Which of the crystals that contain lithium has the wanted formation energy

The task is to find, among 15 crystals that contain lithium, one whose formation energy is -1.34 eV/atom to within 0.07 eV/atom. Each candidate is calculated separately with PBEsol in Quantum ESPRESSO. The mean nearest-neighbour distance of the candidates, from earlier calculations, is as follows.

| candidate | mean nearest-neighbour distance (Å) |
|---|---|
| Li8SnO6 (R-3) | 1.92 |
| Na3LiH4 (Pm-3m) | 2.32 |
| Li2CoGeO4 (P2/m) | 1.97 |
| CsLiO (Cmcm) | 2.13 |
| Na3LiO2 (R-3m) | 1.97 |
| KLi3I4 (Pm-3m) | 3.15 |
| NaLiS2 (P-6m2) | 2.45 |
| Li7Zn (P-6m2) | 2.85 |
| Li2CdSnS4 (Pmn2_1) | 2.41 |
| CaLi2 (I4/mmm) | 3.14 |
| Li3Sc (Immm) | 2.84 |
| Li5PS4Cl2 (Amm2) | 2.22 |
| LiAgCS3 (Cc) | 1.96 |
| KLiS2 (P3m1) | 2.55 |
| LiZnPtSn (F-43m) | 2.73 |

For crystals that contain lithium, earlier results show that mean nearest-neighbour distance and formation energy mostly rise together: a larger mean nearest-neighbour distance usually means a higher formation energy. The choice follows from this.

We begin with Na3LiH4. Its formation energy comes out as -0.24 eV/atom.

To bring the value down, we pick a crystal whose mean nearest-neighbour distance is smaller: Li8SnO6, at 1.92 Å. The result is -1.92 eV/atom.

From a straight line through the two latest results, we expect the target near a mean nearest-neighbour distance of 2.06 Å. The nearest remaining candidate is CsLiO, with 2.13 Å, which gives -1.37 eV/atom.

The search is therefore complete after three runs, and this crystal is the answer.